The task is to find the thickness of a film with (0001) faces at which TaSi2 (P6_222) has a work function of 4.085 eV, to within 0.006 eV. The calculations use PBE in SIESTA. The runs were limited to 4.4, 6.6, 8.8 and 11 Å, and any answer has to be chosen from among these settings.

We begin at 8.8 Å, where the calculation gives 4.074 eV. That lies too low. To learn which way the value moves, a second run is made at 4.4 Å. It gives 4.210 eV. The results at 4.4 Å and 8.8 Å bracket the target. A run at 6.6 Å, in between, gives 4.089 eV. That result is close enough to the target of 4.085 eV, and no further runs are needed.